At which pressure does the density of Hf5Al2C3 (R-3m) come to 11.00 g/cm³, within 0.04 g/cm³? Calculations with PBE in CP2K answer the question. A run is possible at 0, 4, 8 and 12 GPa, and at no setting in between or beyond.

Starting at 8 GPa, the calculation gives 10.79 g/cm³.
The value so far is too low. Since pressure raises the density, the search moves to 12 GPa, which gives 11.03 g/cm³.
This lies within the tolerance, so the search stops.
By interpolation, the value would be exactly 11.00 g/cm³ at about 11.50 GPa.